### Finding the biaxial strain in the (110) plane that gives ZrHfO4 (P-4m2) a target density

We determine the biaxial strain in the (110) plane at which the density of ZrHfO4 (P-4m2) reaches 8.532 g/cm³ within 0.020 g/cm³, using PET-OMAD-S calculations in UPET. Within this study, simulations are restricted to -1.6, -0.8, 0, +0.8 and +1.6 %.

We start at 0 % and obtain 8.415 g/cm³. At this stage the result is too low. It is known that stretching a crystal usually lowers its density. The search therefore moves to -1.6 %, which yields 8.635 g/cm³. Linear estimation from the last two points suggests about -0.85 %, so -0.8 % is run next, yielding 8.523 g/cm³. This lies within the tolerance of the target, so the search ends after three runs.

For reference, each run is given below in chronological order.

| strain (%) | density (g/cm³) |
|---|---|
| 0 | 8.415 |
| -1.6 | 8.635 |
| -0.8 | 8.523 |